### The band gap of BN (zinc blende) as a function of the strain along [110] under uniaxial stress

Using Quantum ESPRESSO with PBEsol, we search for the strain along [110] under uniaxial stress at which the band gap of BN (zinc blende) comes to 4.053 eV within 0.020 eV. The calculations are limited to a fixed set of settings, namely -3, -2, -1 and 0 %.

The search begins at 0 %, with a result of 4.291 eV.
Next came -1 %, which gave 4.199 eV. It was chosen because the first run, made at the outermost setting, had produced a value that was too high, leaving only the settings on one side.
A linear estimate through the two most recent results points to about -2.6 %. At -3 %, the nearest setting available, we get 3.986 eV.
From a linear estimate based on the last two runs, the target lies at about -2.4 %. Running at -2 %, the nearest available setting, yields 4.097 eV.
Between -3 % and -2 %, which sit next to each other among the available settings, the result crosses the target of 4.053 eV. Neither one falls within the tolerance, though, so the search stops without a match. -2 % comes closest with 4.097 eV, and a straight line between the two would hit the target near -2.4 %.